Screening crystals that contain antimony by band gap

This entry follows a search among 15 crystals that contain antimony for a band gap of 0.8 eV, to within 0.1 eV. Each candidate was calculated in turn with SCAN in VASP. Structures were relaxed with PBEsol first, and the properties were then calculated on those fixed structures with a different method.

The mean atomic mass of every candidate is already known and is listed below.

| candidate | structure | mean atomic mass (u) |
|---|---|---|
| Al2GaSb3 | Cm | 81.49 |
| In4Sb3P | Pmm2 | 106.94 |
| ScGeSbTe4 | I-4m2 | 107.11 |
| BaPb2Sb2 | Cmc2_1 | 159.05 |
| In2SbAs | I-42d | 106.58 |
| GaInSbAs | Pm | 95.31 |
| Al5In2Sb5P2 | Cm | 73.95 |
| Ta2NbSbO10 | Cm | 52.61 |
| LaIn2SbO6 | P-3m1 | 58.63 |
| GaBSbP | Pmm2 | 58.32 |
| AlIn2Sb2P | I-4m2 | 88.52 |
| LaSc2SbO6 | R32 | 44.66 |
| Cs2AgSbCl6 | Fm-3m | 70.81 |
| Al2GaIn2Sb5 | Cm | 96.21 |
| Ga2SbP | P-4m2 | 73.05 |

Earlier data on crystals that contain antimony point the way here. Those with a higher mean atomic mass mostly show a smaller band gap.

1. First in line is LaSc2SbO6. Its band gap is 1.3 eV.
2. That is too high, so a crystal with a higher mean atomic mass comes next: LaIn2SbO6, with a mean atomic mass of 58.63 u. It gives 1.0 eV.
3. A straight line through the last two results puts the target at a mean atomic mass of about 67.94 u. Of the crystals left, Cs2AgSbCl6 comes nearest (70.81 u), and it gives 1.4 eV.
4. The result for Cs2AgSbCl6 moved away from the target, against the rule of thumb, so the mean atomic mass is not all that matters. The search continues. Since the value is too high, the next candidate should have a higher mean atomic mass. That is GaInSbAs, at 95.31 u, and it yields 0.0 eV.
5. Drawing a straight line through the two most recent results gives a mean atomic mass of roughly 81.31 u. Among those left, Al2GaSb3 (81.49 u) is nearest, and its result is 0.8 eV.

That matches the target of 0.8 eV, and the search ends with this crystal.